Among 11 fluorine-doped crystals, a crystal with a substitution energy of -0.9 eV (tolerance 0.1 eV) was sought. Each candidate was calculated in turn with SevenNet-l3i5+D3(BJ) in SevenNet 0.13.0. The table below records the change in volume per atom of each candidate, as obtained in earlier calculations.

| candidate | crystal structure | defect | change in volume (%) |
|---|---|---|---|
| MgZn3O4 | R-3m | F-doped, cell of 32 atoms | 2.110 |
| SiO2 | P3_121 | F-doped, cell of 27 atoms | 7.758 |
| NaNbO3 | R3c | F-doped, cell of 30 atoms | -0.474 |
| Y2SiGeO7 | Cm | F-doped, cell of 33 atoms | 0.881 |
| Li6BrCl5 | P2/m | F-doped, cell of 24 atoms | -2.884 |
| MgZnO2 | R-3m | F-doped, cell of 32 atoms | 2.163 |
| SiSn3O8 | Cmmm | F-doped, cell of 24 atoms | 3.385 |
| Sr2ZrHfO6 | I4/m | F-doped, cell of 30 atoms | 1.181 |
| ZrTiPb2O6 | Pmm2 | F-doped, cell of 40 atoms | 0.177 |
| Ba2SrHf3O9 | Cmmm | F-doped, cell of 30 atoms | 0.692 |
| BN | wurtzite | F-doped, cell of 72 atoms | -0.045 |

For fluorine-doped crystals, earlier results indicated that the substitution energy was mostly higher where the change in volume per atom was larger. The search made use of this.

A first calculation for F-doped Sr2ZrHfO6 returned 0.8 eV. Too high. The next candidate, F-doped Li6BrCl5, had a smaller change in volume per atom (-2.884 %) and gave -1.5 eV. Too low. The next candidate, F-doped NaNbO3, had a larger change in volume per atom (-0.474 %) and gave -0.9 eV. This crystal satisfied the criterion, and the search was closed.